What strain along [0001] under uniaxial stress brings the volume per atom of Ti4MoC5 (R-3m) to 10.262 Å³? We accept anything within 0.004 Å³ and find it with PBE calculations in VASP 6.6.1. The settings we can run are 0, +0.5, +1 and +1.5 %, and those are the only ones available to us.

At 0 %, our first calculation comes out at 10.204 Å³. The value so far is too low. We know that stretching a crystal usually gives it more volume, so the next setting should be on the side this points to. That is +0.5 %, and it gives 10.232 Å³. A straight line through the two most recent points crosses the target at about +1.04 %. Running at the nearest setting, +1 %, gives 10.261 Å³. Close enough, so no further runs are needed.